### Data for films with (111) faces that contain chlorine: locating a given band gap

Among 10 films with (111) faces that contain chlorine, one with a band gap of 1.369 eV is wanted, to within 0.200 eV. The band gap is obtained for each candidate in turn with PBE, using GPAW.

Values of the mean nearest-neighbour distance for all candidates, obtained in earlier calculations, are collected in the table below.

<table>
<tr><th>candidate</th><th>crystal structure</th><th>film</th><th>mean nearest-neighbour distance (Å)</th></tr>
<tr><td>Cs2TeCl6(111)</td><td>Fm-3m</td><td>18.7 Å</td><td>2.830</td></tr>
<tr><td>Si3Cl(111)</td><td>–</td><td>10 Å, H-capped, Cl at the surface</td><td>2.224</td></tr>
<tr><td>Si4Cl(111)</td><td>–</td><td>13 Å, H-capped, Cl at the surface</td><td>2.246</td></tr>
<tr><td>Sr3Cl2F4(111)</td><td>–</td><td>10 Å, Cl at the surface</td><td>2.611</td></tr>
<tr><td>Rb2TeCl6(111)</td><td>Fm-3m</td><td>12.2 Å</td><td>2.787</td></tr>
<tr><td>K2WCl6(111)</td><td>Fm-3m</td><td>17.3 Å</td><td>2.617</td></tr>
<tr><td>BaCl2(111)</td><td>fluorite</td><td>17.1 Å</td><td>3.190</td></tr>
<tr><td>Cs2PbCl6(111)</td><td>Fm-3m</td><td>12.5 Å</td><td>2.829</td></tr>
<tr><td>Rb2TiCl6(111)</td><td>Fm-3m</td><td>5.9 Å</td><td>2.603</td></tr>
<tr><td>K2PdCl6(111)</td><td>Fm-3m</td><td>11.5 Å</td><td>2.577</td></tr>
</table>

Among films with (111) faces that contain chlorine, a larger mean nearest-neighbour distance has mostly gone with a larger band gap in earlier results, and the choice of candidates is guided by this. First, Rb2TeCl6(111) is calculated, giving a band gap of 2.704 eV. Since the result exceeds the target, K2PdCl6(111) is chosen next for its smaller mean nearest-neighbour distance of 2.577 Å. Its value is 1.314 eV. This is the crystal sought, as its value is close enough to 1.369 eV.